The question is which of 10 crystals of space group P-42m has an entropy at 298 K equal to 56 J/(K·mol of atoms) to within 1 J/(K·mol of atoms). Candidates are calculated one after another with PBEsol, using VASP 6.6.1. The mean nearest-neighbour distance of each candidate, known from earlier calculations, is listed below.

| candidate | mean nearest-neighbour distance (Å) |
|---|---|
| Cu2HgI4 | 2.615 |
| Al4SbAs2P | 2.452 |
| Li2HgI4 | 2.748 |
| Al2GaInP4 | 2.392 |
| AlGaIn2Sb4 | 2.708 |
| AlGaIn2As4 | 2.512 |
| Ag2HgI4 | 2.792 |
| AlGaIn2N4 | 1.980 |
| Ga4SbAs2P | 2.441 |
| In4SbAs2P | 2.625 |

Earlier results for crystals of space group P-42m show that those with a larger mean nearest-neighbour distance mostly have a higher entropy at 298 K. This guides the choice of candidates.

1. Starting with Cu2HgI4, the calculation yields an entropy at 298 K of 51 J/(K·mol of atoms).
2. Since the value falls short of the target, the search moves to a larger mean nearest-neighbour distance. AlGaIn2Sb4, at 2.708 Å, gives 41 J/(K·mol of atoms).
3. The value for AlGaIn2Sb4 deviates from the trend expected from its mean nearest-neighbour distance. Factors other than mean nearest-neighbour distance evidently contribute. The search goes on. To raise the result, Ag2HgI4 is chosen, whose mean nearest-neighbour distance is larger (2.792 Å). Its value is 56 J/(K·mol of atoms).

The result agrees with the target of 56 J/(K·mol of atoms) within the tolerance. This crystal is therefore the one sought, found after three runs.